Calculations with PET-OMat-S in UPET 0.3.1 were used to find, among 10 crystals that contain zinc, one whose mean nearest-neighbour distance is 2.72 Å, within 0.03 Å. One candidate was calculated at a time. Below, each candidate is given with its mean atomic mass, which was known in advance.

```
candidate   structure  mean atomic mass (u)
ZnCo        NiAs type                 62.16
Mg2Zn2SeS3       P3m1                 44.32
ZnCu2GeS4         I-4                 49.17
Mn3ZnSe3S          Pm                 62.40
ZnGeAsP           R3m                 60.98
Zn2TeSe           R3m                 84.33
Zn5CoO6          P3m1                 40.15
ZnTe              R3m                 96.49
ZnPb2Te2Se     I4/mmm                135.66
Mg3Zn2CdO6         Cm                 34.34
```

The candidates were chosen with the help of earlier results for crystals that contain zinc, in which a higher mean atomic mass mostly goes together with a larger mean nearest-neighbour distance.

For ZnCo, the first candidate, the mean nearest-neighbour distance came out as 2.57 Å. To bring the result up, ZnTe was taken next, as its mean atomic mass of 96.49 u is higher. It gave 2.68 Å. Too low a result was obtained, and the next candidate, ZnPb2Te2Se, was picked for its higher mean atomic mass of 135.66 u. Its result is 2.72 Å. The tolerance is met, so this is the crystal that was being looked for.